### Which of the crystals that contain copper has the wanted elastic constant C44

The task is to find, among 13 crystals that contain copper, a crystal whose elastic constant C44 is 86 GPa to within 3 GPa. The elastic constant C44 is computed with PET-MAD-S 1.6 in UPET 0.3.1, one crystal after another.

The formation energy of every candidate is already known from previous calculations. The values are collected here:

| candidate | structure | formation energy (eV/atom) |
|---|---|---|
| Cu2AgPt | I4/mmm | −0.048 |
| CdCu2SiSe4 | I-4 | −0.458 |
| Zn2AlCuS4 | I-42m | −1.007 |
| Cu3Au2PdSn6 | R3 | −0.118 |
| NaCuI2 | P4/mmm | −0.762 |
| Nb2CuAuSi4 | P-4m2 | −0.359 |
| CuAu6 | R-3m | 0.002 |
| Al4CuW | I4/mmm | −0.113 |
| Rb5CuSe3 | P-62m | −1.010 |
| V3InCu3Pd | P4mm | 0.016 |
| TiAl2Cu | P3m1 | −0.063 |
| Cu3AgGe4P4S4 | R3m | −0.256 |
| LiCuHBr | R3m | −0.542 |

Previous results for crystals that contain copper indicate that the elastic constant C44 is mostly higher when the formation energy is higher. That helps us choose among the candidates. Our first candidate, CdCu2SiSe4, gives 32 GPa. The result is below target, so V3InCu3Pd, with a higher formation energy of 0.016 eV/atom, is next. It gives 84 GPa. That makes it the crystal we set out to find.